Runs with PET-OMAD-S in UPET determine at which biaxial strain in the (0001) plane the in-plane stress of Zn2Cd2SeS3 (P3m1) comes to 2.947 GPa, within 0.300 GPa. Calculations can be run at -3, -1.5, +1.5 and +3 % only.

Starting at -3 % gives -3.492 GPa. The current value is too low. It is known that more stretching needs more tensile stress. The next setting is therefore +1.5 %, giving 1.481 GPa.

A linear estimate through the last two results gives about +2.8 %. Nearest available is +3 %: 2.810 GPa. This is within the tolerance. The search is complete after three runs.